**Searching among films that contain sulfur for a given electron affinity**

This section searches 14 films that contain sulfur for an electron affinity of 2.0 eV, with a tolerance of 0.1 eV. The electron affinity is calculated for each candidate in turn, with LDA in CP2K 2026.2. Structural relaxation was done beforehand with r2SCAN, a different method from that of the calculations themselves.

The table below lists the band gap of every candidate, taken from earlier calculations.

| candidate | crystal structure | film | band gap (eV) |
|---|---|---|---|
| Sn2Pb3Se4S(11-20) | R3m | 8.5 Å | 0.874 |
| ScTlS2(11-20) | P6_3/mmc | 3.7 Å | 2.422 |
| CdAg2SiS4(100) | I-42m | 5.5 Å | 2.176 |
| ZnS(11-20) | R3m | 3.8 Å | 3.026 |
| MnZnS2(11-20) | P3m1 | 5.8 Å | 0.637 |
| CdBiS2Br(010) | C2/m | 8.0 Å | 1.671 |
| ZnAsS(010) | Pnma | 3.7 Å | 0.931 |
| LaSO(110) | Cmce | 8.0 Å | 1.788 |
| In3BiS6(010) | P2_1/m | 3.9 Å | 1.720 |
| CsCSN(100) | Pnma | 12.3 Å | 3.908 |
| Zn2CdS3(110) | Cmc2_1 | 11.7 Å | 1.929 |
| Cd2SeS(11-20) | P3m1 | 8.4 Å | 1.596 |
| AlCuS2(110) | I-42d | 3.7 Å | 2.703 |
| KCSN(010) | Pbcm | 13.1 Å | 4.059 |

For films that contain sulfur, earlier results suggest that the electron affinity is mostly smaller where the band gap is larger. The choice of candidates follows this trend.

Starting with ScTlS2(11-20), the electron affinity comes out at 3.5 eV. Too high, so KCSN(010) is tried next, with a larger band gap of 4.059 eV. Its result is 2.0 eV. This crystal is the one that was looked for, so the search ends after two runs.